The task is to find the biaxial strain in the (100) plane at which InAlSb2 (Pmn2_1) has a mean nearest-neighbour distance of 2.7586 Å, within 0.0020 Å, using PBE in CP2K 2026.2. Calculations are available only at -1.5, -0.75, 0, +0.75 and +1.5 %.

The search starts at +0.75 %, which gives 2.7486 Å. The value so far is too low. Since stretching a crystal usually moves its atoms apart, the next setting is +1.5 %, which gives 2.7584 Å. This is within the tolerance, so the search ends after two runs.